For SiSnC2 (P3m1), the question is which biaxial strain in the (0001) plane gives a density of 5.165 g/cm³ within 0.010 g/cm³. Each run is a PBE calculation in VASP 6.6.1. The answer is limited to the computed settings, which are -1.6, -0.8, 0, +0.8 and +1.6 %.

The first run, at -1.6 %, gives 5.450 g/cm³.

The value so far is too high. Since stretching a crystal usually lowers its density, the next run uses -0.8 %, which gives 5.375 g/cm³.

The last two results, joined by a straight line, point to about +1.44 %. At +1.6 %, the nearest setting, the result is 5.158 g/cm³.

The result meets the target of 5.165 g/cm³ within the tolerance. The search is complete.